The pressure at which the band gap of Zn4TeS3 (Cm) reaches 0.903 eV, within 0.010 eV, is sought by calculations with PBE in Quantum ESPRESSO. No settings other than 0, 2, 4, 6 and 8 GPa were considered in the runs.

At 0 GPa, the first run yields 0.803 eV. A value that is too low was obtained in the first run, which used the extreme setting. Only one side is therefore left, and 2 GPa is run next, giving 0.878 eV. Since the last step fell short, the setting is moved further in the same direction, to 4 GPa. This yields 0.945 eV. Neither 2 GPa nor 4 GPa, adjacent among the available settings, gives a result within the tolerance, although the target of 0.903 eV lies between them. The closest result, 0.878 eV, is obtained for 2 GPa. The target would be reached at about 2.7 GPa on a linear estimate.